Goal: find the pressure at which AgW3 (Cmmm) has a volume per atom of 15.771 Å³, within 0.010 Å³. We use PBEsol calculations in SIESTA. Values are available at 0, 1.5, 3 and 4.5 GPa. Other settings have no entries.

First run: at 0 GPa, 15.957 Å³. The last value was too high. It is known that pressure lowers the volume per atom. The next run therefore uses 1.5 GPa, and the result is 15.863 Å³. A straight line through the last two runs reaches the target at about 3.0 GPa. The nearest available setting is 3 GPa. It gives 15.773 Å³. That is within the tolerance. In total the search took three runs.